Search over strain along [001] under uniaxial stress for a target density in TiTa2W2 (Cm)

Below, the strain along [001] under uniaxial stress is varied for TiTa2W2 (Cm) until its density lies within 0.01 g/cm³ of 15.15 g/cm³. The calculations were done in LAMMPS with EAM. Calculations are available only at the following settings: -3.6, -2.4, -1.2 and 0 %.

Starting at -2.4 %, we obtain 15.33 g/cm³.
The value so far is too high. Since stretching a crystal usually lowers its density, the next run moves to -1.2 %, which gives 15.24 g/cm³.
A straight line through the last two runs reaches the target at about 0.0 %. The nearest setting available is 0 %, which gives 15.16 g/cm³.
The result lies within the tolerance, and no further runs are needed.